ZnAu2SiS4 (I-42m): setting the band gap by means of the pressure

To determine the pressure at which ZnAu2SiS4 (I-42m) attains a band gap of 0.513 eV, within 0.010 eV, a series of PBEsol calculations was carried out in the unnamed code. Calculations are available only at 0, 2, 4 and 6 GPa, so the search is confined to these settings.

The value obtained at 0 GPa, the starting point, is 0.283 eV. With the first run placed at one end of the range of settings and its result too low, the remaining candidates all lay on one side, and the following run, at 2 GPa, gave 0.366 eV. From the last two runs, a linear estimate puts the target at roughly 5.5 GPa. The closest setting that can be used is 6 GPa, where the value is 0.515 eV. This is close enough to the target of 0.513 eV, and the search ended after three runs.